Finding a crystal with a chosen electronic permittivity among crystals that contain germanium

This search goes through 10 crystals that contain germanium to find one with an electronic permittivity of 2.77 within 0.06. The calculations use PBEsol in VASP 6.6.1, one crystal at a time.

For each candidate, the band gap is already known from previous calculations. The values are:

```
candidate,band gap (eV)
GeO2 (I-42d),3.76
Ti2SiGeN4O2 (P1),2.48
TiGe3O8 (C2/m),1.67
Ge2N2O (Imm2),2.67
Zn4SiGeO8 (P3m1),1.88
SiGe3O8 (C2/m),2.24
Ge3SnO8 (P2),1.62
TiGeO4 (P-4m2),1.99
HfSi2GeO8 (C222),3.52
HfSi2GeO8 (C2/m),3.24
```

The choice of candidates is guided by earlier results for crystals that contain germanium, in which a larger band gap mostly came with a lower electronic permittivity. The first candidate is Ge2N2O, and its electronic permittivity comes out as 4.15. The result lies above the target. We therefore move to a larger band gap and calculate GeO2 (3.76 eV), which yields 2.79. This is the crystal that was looked for, so the search ends here.